### A crystal with the wanted formation energy among crystals of space group R32

Using r2SCAN+D3(BJ)-ATM in the unnamed code, we calculate the formation energy of 12 crystals of space group R32 one by one until one reaches -3.575 eV/atom within 0.100 eV/atom. The mean atomic mass of each candidate is already known:

\begin{tabular}{lr}
\hline
candidate & mean atomic mass (u) \\
\hline
BaTiAl2O6 & 33.52 \\
LaLuAl2O6 & 46.38 \\
GaInO3 & 46.51 \\
LaAl2BiO6 & 49.78 \\
GaInSe3 & 84.29 \\
GaInS3 & 56.14 \\
GaInTe3 & 113.47 \\
LaLuGa2O6 & 54.93 \\
BaZrAl2O6 & 37.85 \\
BaHfAl2O6 & 46.58 \\
GaIn3O6 & 51.02 \\
LaScAl2O6 & 33.38 \\
\hline
\end{tabular}

Among crystals of space group R32, a higher mean atomic mass has mostly gone with a higher formation energy in earlier results, and the choice follows this.

Run 1, GaIn3O6: -1.878 eV/atom.

The result is above the target, so the next candidate has a lower mean atomic mass. LaScAl2O6, at 33.38 u, gives -3.533 eV/atom.

With the target, -3.575 eV/atom, met, this is the crystal sought. The search ends after two runs.